Thickness of a film with (010) faces needed for a chosen mean nearest-neighbour distance in HfTiN (Cmmm)

At which thickness of a film with (010) faces does the mean nearest-neighbour distance of HfTiN (Cmmm) reach 2.1148 Å, within 0.0006 Å? Calculations with PBEsol in Quantum ESPRESSO are used to find out. For this, the options are 3.7, 7.5, 11.2 and 15 Å, with nothing outside that list.

The search opens with a run at 7.5 Å. The result is 2.1068 Å. This is too low, and the right direction is not yet known. At 11.2 Å, the second run gives 2.1136 Å. That moved in the right direction, though not far enough. Going on to 15 Å gives 2.1151 Å. That falls within tolerance, which finishes the search in three runs.